**How I found the shear strain between [100] and [001] for a chosen mean nearest-neighbour distance in Al2GaAs2P (Imm2)**

The question is at which shear strain between [100] and [001] the mean nearest-neighbour distance of Al2GaAs2P (Imm2) reaches 2.4121 Å, within 0.0009 Å. I answered it with PET-OMat-S calculations in UPET 0.3.1. Keep in mind that I can only compute at 0, +2.25, +4.5 and +6.75 %.

At 0 % the first calculation gives 2.4179 Å. With the first run placed at one end of the range of settings and its result too high, all remaining candidates lie on a single side. Among them, +4.5 % comes next, and it gives 2.4062 Å.

A linear estimate from the last two runs gives roughly +2.2 %, so the next run was at +2.25 %, the closest I can do, with 2.4118 Å. That falls inside the tolerance, and the search took three runs in total.

If it helps, all the runs mentioned above are collected below, oldest first.

| strain (%) | mean nearest-neighbour distance (Å) |
|---|---|
| 0 | 2.4179 |
| 4.5 | 2.4062 |
| 2.25 | 2.4118 |